We want the distance to the site's neighbours of ScHF2 (P4/mmm) to come to 1.9905 Å, within 0.0200 Å, by changing the share of F replaced by O. Calculations with PBEsol in GPAW show when it does. Only the settings 0, 6.25, 12.5 and 25 % are available for runs.

Start with 25 %: the result is 1.5046 Å. The first result, taken at an end of the range, was too low. That leaves settings on one side only, so we go on with 12.5 %, which yields 1.9211 Å.

Closer, but not there yet, so the next run goes on to 6.25 %: 1.9320 Å. Right direction, but not far enough. The next run, at 0 %, gives 1.9988 Å. That is close enough to 1.9905 Å, so we stop.